**A screen of crystals of space group P4mm for a chosen volume per atom**

Among 11 crystals of space group P4mm, we look for a volume per atom of 12.96 Å³. A deviation of up to 0.20 Å³ is accepted. Candidates are calculated one by one with PBE+D3(BJ), using the unnamed code. For every candidate, we already know the mean atomic mass:

```
candidate  mean atomic mass (u)
MgSnO3                       38
KNbO3                        36
Mg3Sn5O8                     50
MgGeO3                       29
MgHfO3                       50
KBiO2                        70
ZrCdBr2O2                    66
Zn3Pb5O8                     85
LiBiO2                       62
MgTiO3                       24
NaBiO2                       66
```

For crystals of space group P4mm, a higher mean atomic mass mostly means a larger volume per atom. We use this to choose the next candidate.

1. The search begins with Zn3Pb5O8, which gives 18.25 Å³.
2. This is too high. So the next crystal should have a lower mean atomic mass. We take MgHfO3, with mean atomic mass 50 u. It gives 13.79 Å³.
3. A straight line through the last two results reaches the target at a mean atomic mass near 43 u. The closest candidate still left is MgSnO3 (38 u), which gives 13.90 Å³.
4. MgSnO3 breaks the rule of thumb. Its result moved away from the target. Clearly mean atomic mass is not the only factor. We go on. Since the result is too high, we choose a crystal with a lower mean atomic mass. This is MgGeO3, at 29 u. Its result is 11.42 Å³.
5. From a straight line through the two most recent points, a mean atomic mass of about 35 u is expected to meet the target. Among those left, KNbO3 (36 u) is nearest, and its result is 13.05 Å³.

The result is within the tolerance of the target. We have found the crystal.